### Finding a target density of states near the Fermi level among crystals that contain titanium

We are looking among 8 crystals that contain titanium for one with a density of states near the Fermi level of 0.362 states/eV per atom, give or take 0.020 states/eV per atom. Candidates are calculated one by one with PBE in CP2K. Structural relaxation was done separately and earlier, with PBEsol.

Each candidate's mean atomic mass is known beforehand and is listed here.

| candidate | structure | mean atomic mass (u) |
|---|---|---|
| TiMoSi4 | Amm2 | 42.69 |
| LiTiO2 | P-3m1 | 21.70 |
| TiNb | Pmmn | 70.39 |
| TiZn3 | Cu3Au type | 61.00 |
| HfTi2CN2 | I4/mmm | 52.37 |
| TiIrSi2 | P2_1/m | 74.06 |
| Sr2TiVO6 | P4/mmm | 37.00 |
| Ti3AlC | Pm-3m | 36.52 |

Within crystals that contain titanium, the density of states near the Fermi level is mostly higher when the mean atomic mass is higher, based on earlier results. We lean on that here.

First up is TiNb, with a density of states near the Fermi level of 1.136 states/eV per atom. Too high. Next is Ti3AlC, whose mean atomic mass is lower at 36.52 u, and it gives 0.579 states/eV per atom. A linear estimate from the last two points lands at about 23.32 u for mean atomic mass. The closest remaining candidate is LiTiO2 (21.70 u), which gives 0.345 states/eV per atom. That matches the target of 0.362 states/eV per atom, and the search ends with this crystal.